Using SIESTA with revPBE, we go through 10 crystals with the rock-salt structure, one at a time, to find a mean nearest-neighbour distance of 3.1112 Å within 0.0400 Å. The table below gives the known mean atomic mass of each candidate.

```
candidate  mean atomic mass (u)
NbN                          53
TiC                          30
HfC                          95
SiGe                         50
ZrC                          52
NiAs                         67
LaBi                        174
ZnO                          41
NiH                          30
HgS                         116
```

Earlier results give us a hint for crystals with the rock-salt structure. Those whose mean atomic mass is higher mostly have a mean nearest-neighbour distance that is larger, so we pick candidates with that in mind. For NiH, the first candidate, we obtain 1.8774 Å. That is too low, so the next candidate should have a higher mean atomic mass: HgS, with 116 u. It gives 2.7785 Å. We need to go up, so we try a higher mean atomic mass: LaBi at 174 u, which gives 3.3566 Å. This search ends without a hit. The guiding rule, together with the three runs made, suggests a mean atomic mass somewhere from 116 u to 174 u, yet every candidate left to try sits outside that range. The nearest value came from LaBi, at 3.3566 Å.